Required share of Ge replaced by C for a given mean nearest-neighbour distance of SiGe (Imm2)

The question is at which share of Ge replaced by C the mean nearest-neighbour distance of SiGe (Imm2) reaches 1.8247 Å, within 0.0080 Å. I answer it with PBEsol calculations in Quantum ESPRESSO. Runs are available only at 0, 16.7, 66.7, 83.3 and 100 %.

At 100 % the result is 1.8026 Å.

I began at one end of the available settings. The value was too low, so the only settings left to try were on one side, and I continued with 83.3 %. It gave 1.8410 Å.

The search ends without a match. Between the neighbouring settings 83.3 % and 100 % the result crosses 1.8247 Å, but neither run is within tolerance. I record 83.3 % as the closest, with 1.8410 Å, and estimate by straight-line interpolation that 1.8247 Å would be reached at about 90 %.